I want to find the biaxial strain in the (001) plane at which K2Te (antifluorite) has a density of 2.64 g/cm³, within 0.01 g/cm³. For this, I run PBEsol calculations in VASP. I can run the calculations only at the following settings: -2, -1, 0, +1 and +2 %.

My first calculation is at 0 %, with a result of 2.57 g/cm³.

The last run left the value too low. Given that stretching a crystal usually lowers its density, the next setting should be -1 %. With it I get 2.60 g/cm³.

A straight line through the last two runs reaches the target at about -2.3 %. The nearest available setting is -2 %, which gives 2.64 g/cm³.

That meets the target of 2.64 g/cm³ within the tolerance, and the search ends after three runs.